We want the ionisation energy of CdGeAs2 (I-42d) to come to 5.410 eV, within 0.005 eV, and ask which thickness of a film with (110) faces achieves this. The answer comes from HSEsol calculations in the unnamed plane-wave code. The crystal structures used here had been relaxed beforehand with r2SCAN. Only the settings 4.2, 8.4, 12.6 and 16.8 Å are open to calculation, and no values in between can be tried.

The search opens with a run at 8.4 Å, which gives 5.423 eV. This is too high, and a single run does not tell us which way to go. A second run at 12.6 Å gives 5.410 eV. This is within the tolerance, and the search ends here after two runs.